Target: a bulk modulus of 156 GPa within 5 GPa. Candidates: 14 crystals of space group P4/mmm. Calculations: PET-OMat-S, UPET, one at a time. Earlier calculations give the following values of volume per atom for the candidates.

```
candidate	volume per atom (Å³)
Fe2Ni9Pt	11.382
MnGa2Cu	13.532
WSeO2	18.663
Fe4CoPd5	13.687
KGdRu2S6	20.130
V2AlFe3	11.770
AlRu2Mo3	14.937
HfTiB2	12.980
Mn5Mo3	13.049
NiAgRu2	13.925
Ba2VBiO6	15.366
Ni2CN	8.399
Al4Ni2AgRu	13.470
Ti2AlCu	15.211
```

Trend for crystals of space group P4/mmm from earlier results: larger volume per atom, mostly lower bulk modulus. The candidates are chosen accordingly. Starting with V2AlFe3, the bulk modulus comes out as 186 GPa. Too high. Next candidate, larger in volume per atom: MnGa2Cu (13.532 Å³), with 111 GPa. Estimate (straight line, last two results): volume per atom of 12.475 Å³. Remaining candidate closest to it: HfTiB2, 12.980 Å³. Result: 178 GPa. Above the target, so the choice moves to a larger volume per atom. Al4Ni2AgRu (13.470 Å³) gives 150 GPa. The result falls short of the target. Next: Mn5Mo3, whose volume per atom is smaller (13.049 Å³). Result: 167 GPa. Result: no crystal found. From the results so far and the rule that guided the search, the wanted crystal should have a volume per atom between 13.049 Å³ and 13.470 Å³. No untried candidate lies in this interval. Closest result: Al4Ni2AgRu, with 150 GPa.